I used MACE-MPA-0 in MACE 0.3.16 to find which of 12 gold-doped crystals reaches a substitution energy of 0.9 eV. The tolerance was 0.1 eV, and each run covered one candidate. Here is the distance to the site's neighbours of each candidate, taken from earlier calculations.

| candidate | crystal structure | defect | mean distance to neighbours (Å) |
|---|---|---|---|
| HfNi2Si2 | I4/mmm | Au-doped, cell of 25 atoms | 2.4338 |
| Na2Pt | Cmcm | Au-doped, +1.5% biaxial strain in the (10-10) plane, cell of 24 atoms | 3.1887 |
| In3Ni2 | P-3m1 | Au-doped, cell of 30 atoms | 2.8907 |
| Zr2Rh | I4/mcm | Au-doped, cell of 24 atoms | 2.8742 |
| AlInIr6 | P4/mmm | Au-doped, cell of 32 atoms | 2.8616 |
| Pt | fcc | Au-doped, cell of 27 atoms | 2.8241 |
| Mg2Pd3O8 | P6_3mc | Au-doped, cell of 26 atoms | 2.1913 |
| SiC | P6_3mc | Au-doped, cell of 32 atoms | 2.0911 |
| Al6Co | I4/mmm | Au-doped, cell of 35 atoms | 2.6180 |
| Fe7Co | Im-3m | Au-doped, cell of 32 atoms | 2.5945 |
| Al6NiPt3 | P3m1 | Au-doped, cell of 30 atoms | 2.7706 |
| CoNi | WC type | Au-doped, cell of 36 atoms | 2.5783 |

Among gold-doped crystals, a larger distance to the site's neighbours mostly goes with a lower substitution energy. That is what earlier results show. It guided my choice here.

Au-doped HfNi2Si2 came first. Its substitution energy is 1.5 eV. Too high, so I picked Au-doped CoNi, whose distance to the site's neighbours is larger at 2.5783 Å. Its result is 0.9 eV. So this is the crystal that meets 0.9 eV.